### WMoN2 (P-6m2): in-plane stress as a function of biaxial strain in the (0001) plane

Which biaxial strain in the (0001) plane gives WMoN2 (P-6m2) an in-plane stress of −14.81 GPa? The tolerance is 1.00 GPa. Runs with PBE in CP2K settle this. The permitted settings are -2, -1, +1 and +2 %. Runs at other settings are not possible.

Run one is at +2 %. It gives 12.11 GPa. The result up to now is too high. The relevant fact is that more stretching needs more tensile stress. This points toward −1 %. At −1 % the value is −6.85 GPa. A straight line through the last two runs reaches the target at about −2.3 %. The nearest available setting is −2 %. It gives −14.53 GPa. This value counts as a match for the target of −14.81 GPa. The search ends here.